# Setting the volume per atom of AlB3N4 (Imm2) by means of pressure

The target is a volume per atom of 9.093 Å³ for AlB3N4 (Imm2), with a tolerance of 0.050 Å³. The setting varied is the pressure. Each run uses PET-MAD-S 1.6+D3(BJ) in UPET. Calculations are available only at 0, 1.5, 3 and 4.5 GPa.

At 0 GPa, the first run gives 9.838 Å³. A result that is too high calls for a change of setting. The change is chosen because pressure lowers the volume per atom. 1.5 GPa is taken next. It yields 9.374 Å³. The last two runs define a straight line. It meets the target at about 2.4 GPa. The next run is at 3 GPa, the nearest available setting, and gives 9.068 Å³. The target of 9.093 Å³ is reached within the tolerance. The search ends after three runs.

The table below lists all runs described above, in the order in which they were made.

```
pressure (GPa)  volume per atom (Å³)
0                              9.838
1.5                            9.374
3                              9.068
```